The aim was to find, among 12 crystals of space group P-4m2, a crystal whose isotopically pure lattice thermal conductivity at 300 K equals 51 W/(m K) to within 7 W/(m K). Each candidate was calculated in turn using PET-OMat-S in UPET. For reference, the previously calculated Debye temperature of each candidate is given in the table.

```
candidate	elastic Debye temperature (K)
ZnBeS2	473
SiC3	1399
Mg2SeS	290
Si7Sn	480
AlBAs2	472
ScAlN2	624
HgCdTe2	146
Al2SbP	363
B2SbP	606
Al2AsP	444
YGaN2	351
ScAl5N6	802
```

Earlier data for crystals of space group P-4m2 suggest that the Debye temperature and the isotopically pure lattice thermal conductivity at 300 K vary together: where the Debye temperature is higher, the isotopically pure lattice thermal conductivity at 300 K is mostly higher as well. The choice of candidates followed this pattern. The initial candidate was SiC3, whose isotopically pure lattice thermal conductivity at 300 K came out at 197 W/(m K). The result lies above the target. The next candidate, ScAl5N6, has a lower Debye temperature (802 K) and gave 103 W/(m K). A straight line through the last two results places the target at a Debye temperature of about 472 K. Of the remaining candidates, AlBAs2 (472 K) comes closest, and it gave 77 W/(m K). With the result above the target, the search moved to Al2SbP, whose Debye temperature is lower at 363 K, and obtained 34 W/(m K). A linear estimate based on the two latest results puts the target near a Debye temperature of 406 K. The nearest remaining candidate is Al2AsP, with 444 K, which yielded 53 W/(m K). This crystal thus satisfies the target of 51 W/(m K) and concludes the search.